We seek a crystal with an elastic constant C33 of 128 GPa, within 3 GPa, among 13 crystals that contain zinc. Each candidate is calculated in turn with r2SCAN, using GPAW. Previous calculations have determined the volume per atom of all candidates. The table gives these results.

```
candidate          volume per atom (Å³)
Li2Zn (P6/mmm)                     15.2
Zn3Te2Se (I-4m2)                   26.4
Zn2Cd2SeS3 (P3m1)                  23.0
Zn3HgSe2S2 (P3m1)                  22.6
ZnS (wurtzite)                     19.5
ZnTe (wurtzite)                    28.4
ZnCdSe2 (P3m1)                     25.6
ZnCd2Te3 (P3m1)                    32.7
HgZnTe2 (P3m1)                     31.8
MgZnSe2 (P-6m2)                    23.5
ZnSiP2 (I-42d)                     18.9
ZnCd2Se3 (P3m1)                    26.6
ZnCdTe2 (P-4m2)                    31.5
```

In crystals that contain zinc, the elastic constant C33 and the volume per atom have mostly varied in opposite directions in earlier results. The search relies on this tendency when choosing candidates.

First, Zn3Te2Se is examined. Its elastic constant C33 is 76 GPa. Too low a value calls for a smaller volume per atom. The candidate ZnSiP2, with 18.9 Å³, is calculated next and gives 149 GPa. The last two results define a straight line that meets the target at a volume per atom near 21.1 Å³. The candidate Zn3HgSe2S2, with 22.6 Å³, comes closest. The calculation gives 129 GPa. With this result the sought crystal is found. The search is complete.